Among 9 crystals of four elements, the one with a formation energy of −0.418 eV/atom, within 0.090 eV/atom, was sought by calculating one candidate after another with PBEsol in SIESTA.

For each candidate, the volume per atom is already known from previous calculations and is shown below.

```
candidate	structure	volume per atom (Å³)
GaCuSiSe4	I-4	23.04
Mg2MoAs2F	P-6m2	18.71
CaCu2GeTe4	I-42m	30.27
Zr8Al2C3N3	P-3m1	14.45
Li4Au2SnPb	R3m	17.56
Al2GaInO6	R3	9.94
Co4NiPdS8	F-43m	14.62
Ga2CdPbAs4	I-42m	26.21
La2CdSiO6	R-3	12.28
```

Among crystals of four elements, a larger volume per atom has mostly gone along with a higher formation energy in earlier results, which served as a guide in this search.

1. Starting with La2CdSiO6, the calculation yields −2.907 eV/atom.
2. Being too low, the result leads to CaCu2GeTe4, a candidate with a larger volume per atom of 30.27 Å³. Its calculation gives −0.273 eV/atom.
3. Since the result lies above the target, the next candidate has a smaller volume per atom. It is Ga2CdPbAs4, at 26.21 Å³, and it gives −0.100 eV/atom.
4. Against the expected trend, the result for Ga2CdPbAs4 lies further from the target, a sign that more than the volume per atom matters. The search proceeds. Since the result lies above the target, the next candidate has a smaller volume per atom. It is GaCuSiSe4, at 23.04 Å³, and it gives −0.416 eV/atom.

This is the crystal the search was looking for, so no further candidates were examined.